At which biaxial strain in the (001) plane does the density of HgSnH2O4 (Pmc2_1) reach 6.997 g/cm³, within 0.020 g/cm³? This is answered by calculations with SevenNet-0 in SevenNet. Calculations are available only at the following settings: -1, 0, +1 and +2 %.

The first run, at 0 %, gives 6.957 g/cm³. The value so far is too low. Since stretching a crystal usually lowers its density, the next setting is -1 %, which gives 7.034 g/cm³. Thus no setting qualifies. The target of 6.997 g/cm³ is bracketed by -1 % and 0 %, adjacent in the list of settings, and both fall outside the tolerance. Closest: -1 %, with 7.034 g/cm³. Linear interpolation between the two results: about -0.5 %.